Finding the biaxial strain in the (001) plane that gives Si4GeSn (I-4m2) a chosen volume per atom

The question is which biaxial strain in the (001) plane gives Si4GeSn (I-4m2) a volume per atom of 23.19 Å³, with a tolerance of 0.07 Å³. Runs with PBEsol in GPAW 26.7.0 settle it. We can run the calculation only at 0, +1.5, +3 and +4.5 %.

The search opens with a run at 0 %. It yields 22.64 Å³.

The value so far is too low. Since stretching a crystal usually gives it more volume, the next run moves to +3 %, which gives 23.40 Å³.

A straight line through the two latest runs meets the target near +2.2 %. The closest setting on offer is +1.5 %. It returns 23.03 Å³.

The target 23.19 Å³ falls between the results for +1.5 % and +3 %, which neighbour each other among the settings. Since neither result lies within the tolerance, the search ends with +1.5 % as the closest setting, at 23.03 Å³. A straight line between the two results reaches the target near +2.1 %.

The following table lists every run described above, in the order in which it was made.

| strain (%) | volume per atom (Å³) |
|---|---|
| 0 | 22.64 |
| 3 | 23.40 |
| 1.5 | 23.03 |